The strain normal to the plane of CdCu2SiTe4 (I-42m) should come to 1.02 %, within 0.20 %. The question is which biaxial strain in the (110) plane achieves this. Runs with PBEsol in VASP are used to find out. Only -2.4, -1.2, +1.2 and +2.4 % can be used. Other settings are not available for runs.

At +1.2 %, the first calculation gives -0.94 %. The value so far is too low. It is known that a crystal that is stretched in a plane usually gets thinner across it. The next setting is therefore -1.2 %. It gives 1.01 %. This lies within the tolerance. The search took two runs.